At what strain along [0001] under uniaxial stress does AlAs (wurtzite) have an electronic permittivity of 9.567, within 0.007? This is determined by calculation, using PBEsol in VASP 6.6.1. For this study, calculations are possible at -2, -1, 0, +1 and +2 % and at no other setting.

A first calculation at 0 % yields 9.530. That is too low. To establish the direction, a second run at -1 % was made, giving 9.502. Drawing a straight line through the two most recent results puts the target near +1.3 %. At +1 %, the closest available setting, the result is 9.571. The result is within tolerance of the target of 9.567, and the search closes here.